Finding the strain along [100] under uniaxial stress that gives Sc2AlN3 (C2/m) the wanted density

This search concerns Sc2AlN3 (C2/m). We want the strain along [100] under uniaxial stress at which its density is 4.347 g/cm³, within 0.006 g/cm³. All runs use PET-MAD-S 1.6+D3(BJ) in UPET. You can run the calculation at -4.5, -3, -1.5 and 0 %, but at no other setting.

First we calculate at 0 %. This gives 4.301 g/cm³. The current value is too low. Because stretching a crystal usually lowers its density, the next setting is -1.5 %. This run gives 4.345 g/cm³. The result is within the tolerance. The search is done.